We ask at which biaxial strain in the (0001) plane the effective hole mass of Ga2O3 (R-3c) reaches 1.269 mₑ, within 0.020 mₑ. We answer this with PBEsol calculations in Quantum ESPRESSO. Calculations are available only at -3, -1.5, 0, +1.5 and +3 %.

At 0 %, the first calculation yields 1.360 mₑ.

This is above the target. We probe a second setting, +1.5 %, to find the trend. The result is 1.488 mₑ.

The last two runs define a straight line. This line meets the target at about -1.1 %. We use -1.5 %, the nearest available setting, and obtain 1.268 mₑ.

This agrees with the target within the tolerance, and the search ends.